Finding a match for a specified estimated Vickers hardness among crystals that contain carbon

We searched among 10 crystals that contain carbon for one with an estimated Vickers hardness of 10.52 GPa, within 0.60 GPa, calculating the estimated Vickers hardness with PET-OMAD-S in UPET 0.3.1 for one candidate at a time. Earlier calculations provide the bulk modulus for each candidate, and these values are collected in the following table.

<table>
<tr><th>candidate</th><th>structure</th><th>bulk modulus (GPa)</th></tr>
<tr><td>Si4Ge4SnC</td><td>Imm2</td><td>85</td></tr>
<tr><td>Si4GeC</td><td>P3m1</td><td>101</td></tr>
<tr><td>Si4GeCN8</td><td>R3m</td><td>211</td></tr>
<tr><td>Si7GeC8</td><td>R3m</td><td>209</td></tr>
<tr><td>Si5SnC2</td><td>Cm</td><td>112</td></tr>
<tr><td>Si3SnC4</td><td>R3m</td><td>185</td></tr>
<tr><td>Ge11C</td><td>Cm</td><td>72</td></tr>
<tr><td>Si5GeSnC5</td><td>R3</td><td>167</td></tr>
<tr><td>Si5GeC2</td><td>P-42m</td><td>127</td></tr>
<tr><td>SnC3</td><td>P-4m2</td><td>200</td></tr>
</table>

For crystals that contain carbon, a higher bulk modulus has mostly been found alongside a higher estimated Vickers hardness in earlier results, which informed the order in which candidates were examined.

The search started with Si4GeCN8, whose estimated Vickers hardness comes out as 20.96 GPa. The value exceeds the target, and we therefore selected Si5SnC2, whose bulk modulus of 112 GPa is lower. Its calculation gives 9.17 GPa. A straight line through the last two results puts the target at a bulk modulus of about 123 GPa. Of the candidates left, Si5GeC2 comes nearest, with 127 GPa. It gives 10.32 GPa. With agreement within the tolerance, this crystal is the one sought, found after three runs.